On the biaxial strain in the (001) plane required for a specified mean nearest-neighbour distance in W2Mo2TeSe7 (Pm)

Calculations with PET-OMAD-S+D3(BJ) in UPET 0.3.1 are used to find the biaxial strain in the (001) plane at which the mean nearest-neighbour distance of W2Mo2TeSe7 (Pm) matches 2.5305 Å, with a tolerance of 0.0010 Å. Runs were possible at -2, -1, 0, +1 and +2 % only, and the discussion below is confined to these settings.

At +1 %, the initial calculation yields a value of 2.5277 Å.

At +2 %, the calculation gives 2.5339 Å. This setting was selected because the preceding value was too low and because stretching a crystal usually moves its atoms apart.

Although the target of 2.5305 Å falls between the results obtained for +1 % and +2 %, which are neighbouring settings, neither result lies within the tolerance. Of the two, +1 % comes closest, giving 2.5277 Å. A straight line drawn between the two results would meet the target at roughly +1.5 %.